Calculations with r2SCAN, run in VASP, are used here to find the pressure that brings the isotopically pure lattice thermal conductivity at 300 K of Al2TeSe4 (I4/m) to 4.73 W/(m K) within 0.04 W/(m K). Here the choice is restricted: a run can be set up at 0, 0.5, 1 and 1.5 GPa, but nowhere else.

The search opens at 1.5 GPa, with a result of 5.60 W/(m K). With the first run at a limit of the range and its value too high, the remaining candidates all lie on one side. Trying 0.5 GPa next gives 5.07 W/(m K). By a linear estimate from the last two runs, the target lies near -0.14 GPa. The run at 0 GPa, the nearest setting available, gives 4.74 W/(m K). With that, the target of 4.73 W/(m K) is met within the tolerance after three runs.